Our question is at what biaxial strain in its plane the minimum direct gap of W2MoSe3S3 (single layer) reaches 1.88 eV, allowing a tolerance of 0.03 eV. To answer it, we run calculations with GLLB-SC in GPAW. The structures used here were not relaxed with the same method but had been relaxed beforehand with PBE. Only 0, +1, +2 and +3 % are available as settings for the runs, and any answer must be chosen from among them.

Our first calculation, at 0 %, yields 2.19 eV.

Since the first run sat at the edge of the available settings and its value was too high, all remaining candidates lie on one side. Of these, +2 % comes next, and it gives 1.87 eV.

That result is close enough to the target, 1.88 eV, and the search ends after two runs.

By interpolating between our results, we find that exactly 1.88 eV corresponds to about +1.94 %.